Among 11 crystals that contain nitrogen, a crystal is sought whose density is 4.4 g/cm³, within 0.2 g/cm³. Each candidate is calculated in turn with MACE-MPA-0, using MACE 0.3.16.

The following table lists the mean atomic mass of each candidate, which is already known.

| candidate | structure | mean atomic mass (u) |
|---|---|---|
| LuYN2 | P4/mmm | 73 |
| MgTiN2 | I-42d | 25 |
| ZrHf2Nb2N5 | Imm2 | 70 |
| YScN2 | P4/mmm | 40 |
| Ti3InN4 | Pm-3m | 39 |
| Sc4TiPN4 | Cm | 31 |
| Ti5SnN8 | R-3m | 34 |
| NbVN2 | P-6m2 | 43 |
| BSbN2 | R3m | 40 |
| Lu2Al3N5 | Immm | 50 |
| MgGeN2 | P-6m2 | 31 |

Among crystals that contain nitrogen, a higher mean atomic mass has in earlier results mostly gone with a higher density. The search makes use of this. First, LuYN2 is calculated, giving 8.6 g/cm³. The value lies above the target. The next candidate has a lower mean atomic mass: NbVN2, at 43 u, which gives 7.2 g/cm³. The result exceeds the target, so the search turns to a lower mean atomic mass. With MgTiN2, whose mean atomic mass is 25 u, the value is 3.3 g/cm³. The result falls short of the target, so the search turns to a higher mean atomic mass. With Ti5SnN8, whose mean atomic mass is 34 u, the value is 4.9 g/cm³. Since the result is too high, Sc4TiPN4 is chosen next for its lower mean atomic mass of 31 u. The result is 4.2 g/cm³. Sc4TiPN4 meets the target with 4.2 g/cm³, after five runs.